We look for the share of Sr replaced by Ba at which SrHg (CsCl type) has a volume per atom of 32.703 Å³, within 0.200 Å³, using LDA calculations in ABINIT. Calculations are available only at the following settings: 0, 33.3, 66.7 and 100 %.

We start at 33.3 % and obtain 29.983 Å³.

The value is below the target, but the direction is not yet known, so we try 66.7 %. This gives 31.363 Å³.

A straight line through the last two runs reaches the target at about 99 %. The nearest available setting is 100 %, which gives 32.784 Å³.

The result is close enough to the target of 32.703 Å³, and the search stops here.